We search 11 crystals that contain silicon for a formation energy of −0.2514 eV/atom within 0.0400 eV/atom, calculating each candidate separately with r2SCAN in GPAW 26.7.0. Each candidate already has a volume per atom from earlier calculations. The table collects these values.

| candidate | structure | volume per atom (Å³) |
|---|---|---|
| Al7Si7Ge2 | P3m1 | 22.421 |
| Si3Ge3PbC | R3m | 20.134 |
| Zr2Ru3MoSi3 | Amm2 | 15.228 |
| TaWSi3Ge | Cm | 14.394 |
| SrAg2Si2 | I4/mmm | 20.285 |
| ZrTiSiGe | Pm | 16.788 |
| SiGe3N4O2 | P1 | 13.333 |
| Be2SiGeAs4 | I-4 | 19.424 |
| Si7Ge3Pb2 | Cm | 23.360 |
| Si5Ge11 | P3m1 | 21.941 |
| MgCo6Si6 | P6/mmm | 11.714 |

This trend holds for crystals that contain silicon in earlier results: as the volume per atom gets larger, the formation energy mostly gets higher. It guides which candidate comes next.

First, we calculate Al7Si7Ge2 and obtain 0.2837 eV/atom. The result exceeds the target. We pick ZrTiSiGe, with a smaller volume per atom of 16.788 Å³, and obtain −0.8130 eV/atom. A linear estimate through the last two results gives a volume per atom of about 19.673 Å³ for the target. Be2SiGeAs4, at 19.424 Å³, comes closest among those left and yields −0.2774 eV/atom. That matches the target of −0.2514 eV/atom within the tolerance, and the search ends after three runs.